Search over biaxial strain in the (0001) plane for the density of NbMo2 (CdI2 type)

Target: a density of 9.33 g/cm³ for NbMo2 (CdI2 type), within 0.02 g/cm³. Setting varied: biaxial strain in the (0001) plane. Method: r2SCAN in VASP. The data set covers 0, +1.2, +2.4 and +3.6 % and no other settings.

At +1.2 %, the first run gives 9.55 g/cm³.

Because stretching a crystal usually lowers its density, a value that is too high calls for a move to +3.6 %. The run with +3.6 % gives 9.33 g/cm³. That is within the tolerance. In total the search took two runs.